Here 12 crystals that contain oxygen are searched for a volume per atom of 17.5 Å³, within 0.5 Å³. PBE+D3(BJ) runs in SIESTA take them one after another.

Candidates with their known mean atomic mass:

| candidate | structure | mean atomic mass (u) |
|---|---|---|
| ZnSn3O4 | Pmm2 | 60.7 |
| CsAgO | I4/mmm | 85.6 |
| MgZnSiGeO6 | R3 | 28.6 |
| CdCO3 | R-3c | 34.5 |
| GeO2 | P3_221 | 34.9 |
| RbAgO | I4/mmm | 69.8 |
| MgZnO2 | Pmn2_1 | 30.4 |
| MgZnO2 | P3m1 | 30.4 |
| MgZn3O4 | P-43m | 35.6 |
| Zn4S3O | P3m1 | 46.7 |
| RbAsO2 | Pbcm | 48.1 |
| ZnO | P4_2/mnm | 40.7 |

Earlier results for crystals that contain oxygen show that a higher mean atomic mass mostly goes with a larger volume per atom. This guides the choice.

1. To begin, MgZn3O4 was calculated. It gives 12.0 Å³.
2. Too low. A crystal with a higher mean atomic mass comes next: Zn4S3O, at 46.7 u. It gives 17.8 Å³.

With this result, the crystal sought is identified.